Using PBEsol in the unnamed code, I calculate the minimum optical phonon frequency of 10 crystals that contain tin one at a time until one reaches 74.6 cm⁻¹ within 3.0 cm⁻¹. The table gives the volume per atom of each candidate, taken from earlier calculations.

```
candidate          volume per atom (Å³)
Ni3Sn4 (C2/m)                    17.468
GeSn2C (P-4m2)                   21.648
Si2SnO6 (C2)                     14.121
SnPb6Te7 (R-3m)                  33.092
Zr2GeSnO8 (I-4)                  10.912
In5Sn (C2)                       25.828
SiSn2C (P2_1/m)                  21.029
SnC (P6_3mc)                     15.923
Ca3SnSe4 (Pmmm)                  25.807
Si3Ge3Sn2C2 (R3m)                18.987
```

Earlier results for crystals that contain tin show that those with a larger volume per atom mostly have a smaller value of minimum optical phonon frequency. I use this to choose the next candidate.

My first run is for SiSn2C, and the result is 53.9 cm⁻¹.

The result is below the target. Next is SnC, with a smaller volume per atom of 15.923 Å³, which gives 75.3 cm⁻¹.

The result lies within the tolerance, so this crystal is the one sought.